**Searching sheets that contain silicon for a given band gap**

Let's find a crystal among 11 sheets that contain silicon whose band gap is 0.398 eV, within 0.070 eV. We run VASP with PBE+D3(BJ) on one candidate at a time.

The table below lists the mean nearest-neighbour distance for each candidate, taken from earlier calculations.

```
candidate                   form  mean nearest-neighbour distance (Å)
SiP                     2 layers                                2.264
SiTe2               single layer                                2.708
Si3GeC2O4               2 layers                                1.730
Hg6Si2O7            single layer                                1.828
PtSiTeSe2S          single layer                                2.433
Mg2SiSe6S               3 layers                                2.332
Cr2SiGeTe6          single layer                                2.557
SiSeS       parallel, Se over Se                                2.372
CdSiS3              single layer                                2.419
ZnSiGe2Te2          single layer                                2.505
SiSnCS              single layer                                2.011
```

For sheets that contain silicon, earlier results suggest that a larger mean nearest-neighbour distance mostly goes with a smaller band gap. That tells us which candidate to try.

1. The first candidate is SiTe2, which gives 0.000 eV.
2. With the value below the target, Cr2SiGeTe6 is tried next for its smaller mean nearest-neighbour distance of 2.557 Å. The result is 0.288 eV.
3. If we draw a straight line through the last two points, the target sits near a mean nearest-neighbour distance of 2.499 Å. The nearest remaining candidate is ZnSiGe2Te2, at 2.505 Å, which gives 0.000 eV.
4. With ZnSiGe2Te2 we actually got further from the target, which the rule of thumb didn't predict. Clearly the mean nearest-neighbour distance doesn't decide everything. As the result falls short of the target, SiSeS, with a smaller mean nearest-neighbour distance of 2.372 Å, is calculated next and gives 0.443 eV.

So this crystal is the one we wanted, and we are done.